# Share of Ag replaced by Au as a handle on the density of InAg (Pm)

So, for InAg (Pm), we're looking for the share of Ag replaced by Au where the density comes out at 10.5 g/cm³, within 0.1 g/cm³. Each run is a PET-MAD-S 1.6 calculation in UPET. Before guessing, remember that the setting can only be 0, 60, 80 and 100 %, because those are the runs we are able to do.

At 100 %, the first calculation comes out at 11.8 g/cm³. Look at where we started: an end of the range, and the value was already too high. Only one direction is left, so we go to 80 %, which gives 11.1 g/cm³.

From a linear estimate based on the last two runs, the target should be near 63 %, so the next run is at 60 %, the nearest available, giving 10.5 g/cm³. Close enough to 10.5 g/cm³, and the search ends after three runs.